# A crystal with a chosen elastic constant C11 among crystals that contain gallium

Aim: find which of 10 crystals that contain gallium has an elastic constant C11 of 145.66 GPa, within 9.00 GPa. The elastic constant C11 is calculated with PBE in VASP, one candidate at a time. The candidates and their volume per atom, as known from earlier calculations, are as follows.

| candidate | volume per atom (Å³) |
|---|---|
| Ga2O3 (P-3m1) | 11.753 |
| ScGa3O6 (R3) | 10.578 |
| GaCo (CsCl type) | 11.965 |
| GaAs (Pa-3) | 21.907 |
| GaN (rock salt) | 9.754 |
| GaIn2As2P (P3m1) | 26.653 |
| GaPt3 (Cu3Au type) | 15.306 |
| Al2Ga3InN6 (P-4m2) | 12.018 |
| Sc3GaSi (Pm-3m) | 24.554 |
| AlGa4P5 (I-4) | 20.851 |

Among crystals that contain gallium, a larger volume per atom mostly goes with a lower elastic constant C11, according to earlier results. We use this to choose the next candidate.

The first candidate, ScGa3O6, gives 323.65 GPa.

Too high. So the next candidate has a larger volume per atom. This is GaAs, at 21.907 Å³. Result: 109.40 GPa.

A straight line through the last two results puts the target at a volume per atom of about 19.990 Å³. Closest among those left is AlGa4P5 (20.851 Å³), which gives 135.21 GPa.

Too low. So the next candidate has a smaller volume per atom. This is GaPt3, at 15.306 Å³. Result: 298.13 GPa.

Status after four runs: no crystal found. The wanted volume per atom lies between 15.306 Å³ and 20.851 Å³, according to the data and the search rule. No candidate left to try has a volume per atom in this window. The closest result came from AlGa4P5 (135.21 GPa).